### The strain along [001] under uniaxial stress that gives NaFeO2 (C2/m) a chosen uniaxial stress

Task: find the strain along [001] under uniaxial stress at which the uniaxial stress of NaFeO2 (C2/m) reaches 1.4 GPa, within 0.3 GPa. Calculations with PBEsol in VASP answer this. At -2, -1, +1 and +2 % a run is possible, and at no other setting.

A first calculation at +2 % returns 3.0 GPa. So far the result is too high, and more stretching needs more tensile stress. That points to -1 %, which gives -1.8 GPa. A straight line through the last two runs reaches the target near +1.0 %. The nearest available setting is +1 %, which gives 1.5 GPa. This lies within the tolerance. Done in three runs.